**Choosing the pressure for a target minimum direct gap in GaCuSeS (Cc)**

We want to know at what pressure the minimum direct gap of GaCuSeS (Cc) comes to 0.71 eV, give or take 0.02 eV. To find out, we run PBEsol in VASP. Runs can only be done at the following settings: 0, 2, 4 and 8 GPa.

The first setting is 0 GPa, which gives 0.50 eV. The first run, at the outermost setting, gave a value that is too low. With that, the search can only move in one direction. Next comes 2 GPa, with a result of 0.61 eV. A linear estimate from the last two runs points to about 3.8 GPa. We take 4 GPa, the closest available setting, and get 0.71 eV. That is close enough to 0.71 eV, and the search ends after three runs.

Below is the full list of runs, kept in the order in which they were made.

```
pressure (GPa)	minimum direct gap (eV)
0	0.50
2	0.61
4	0.71
```